The task is to find, among 14 antimony-doped crystals, a crystal whose maximum gap near the Fermi level is 1.903 eV within 0.080 eV. We use PBEsol in the unnamed plane-wave code and calculate one candidate after the other.

From earlier calculations we already know the distance to the site's neighbours of every candidate. Here they are:

```
candidate,crystal structure,defect,mean distance to neighbours (Å)
MgZnCd2Te4,Amm2,"Sb-doped, cell of 32 atoms",2.715
Ta2O5,C2/c,"Sb-doped, cell of 28 atoms",1.995
In2Si2O7,C2/m,"Sb-doped, cell of 55 atoms",2.273
SrCu2SiS4,I-42m,"Sb-doped, cell of 32 atoms",2.489
CuPN2,I-42d,"Sb-doped, cell of 40 atoms",1.974
Mg2ZnO3,P-3m1,"Sb-doped, cell of 36 atoms",2.288
Si3Ge5Sn2,C2,"Sb-doped, cell of 30 atoms",2.655
GeNi2O4,spinel,"Sb-doped, cell of 28 atoms",2.238
BeAg2SiS4,I-4,"Sb-doped, cell of 40 atoms",2.509
LiGe2N3,Cmc2_1,"Sb-doped, cell of 36 atoms",2.087
BaYAgTe3,Cmcm,"Sb-doped, cell of 36 atoms",2.953
SiGe5N8,Pm,"Sb-doped, cell of 28 atoms",2.049
CdPb3Te4,R-3m,"Sb-doped, cell of 32 atoms",3.078
ZrSiO4,I4_1/a,"Sb-doped, cell of 48 atoms",1.966
```

For antimony-doped crystals, a larger distance to the site's neighbours mostly goes with a smaller maximum gap near the Fermi level, according to earlier results. This helps us decide which candidate to try.

Starting with Sb-doped GeNi2O4, we get a maximum gap near the Fermi level of 0.203 eV.

The result is below the target. We therefore pick a crystal with a smaller distance to the site's neighbours, Sb-doped ZrSiO4 (1.966 Å), and get 2.287 eV.

A linear estimate gives a distance to the site's neighbours of about 2.016 Å for the target. The nearest remaining candidate is Sb-doped Ta2O5 (1.995 Å), which gives 2.910 eV.

Unexpectedly, Sb-doped Ta2O5 lands further from the target than before. The distance to the site's neighbours alone does not decide the result. We keep searching. We need a lower result, which points to a larger distance to the site's neighbours. Sb-doped LiGe2N3, with 2.087 Å, gives 1.928 eV.

This is within the tolerance, so this crystal is the one we were looking for.